The task is to identify, among 14 crystals of space group I-42d, one with a volume per atom of 30.9 Å³ within 0.7 Å³. Calculations with MACE-MPA-0+D3(BJ) in MACE are carried out for one candidate at a time. For all candidates the mean atomic mass is available in advance. The values are as follows.

| candidate | mean atomic mass (u) |
|---|---|
| ZnSnSb2 | 106.9 |
| GaAgTe2 | 108.2 |
| AgGaS2 | 60.4 |
| Ga2GeS | 61.0 |
| InAgS2 | 71.7 |
| CdGeAs2 | 83.7 |
| AlAgSe2 | 73.2 |
| Mg2GeO4 | 26.5 |
| AgInTe2 | 119.5 |
| AlCuTe2 | 86.4 |
| InAlN2 | 42.5 |
| Ge2SiN4 | 32.8 |
| LiAlTe2 | 72.3 |
| InAgSe2 | 95.2 |

The choice among the candidates draws on earlier results for crystals of space group I-42d, in which those with a higher mean atomic mass mostly also have a larger volume per atom. The search started from InAgS2, for which the calculated volume per atom is 24.4 Å³. The last result is too low, so a crystal with a higher mean atomic mass was taken next: InAgSe2, with a mean atomic mass of 95.2 u. It gave 27.8 Å³. A straight line through the last two results places the target at a mean atomic mass of about 116.6 u. Of the remaining candidates, AgInTe2 comes nearest, at 119.5 u, and it gave 33.5 Å³. The last two results, taken on a straight line, point to a mean atomic mass of approximately 108.4 u. This is best matched among the remaining crystals by GaAgTe2, with 108.2 u. The result was 30.2 Å³. This identifies the crystal sought, and no further candidates need to be examined.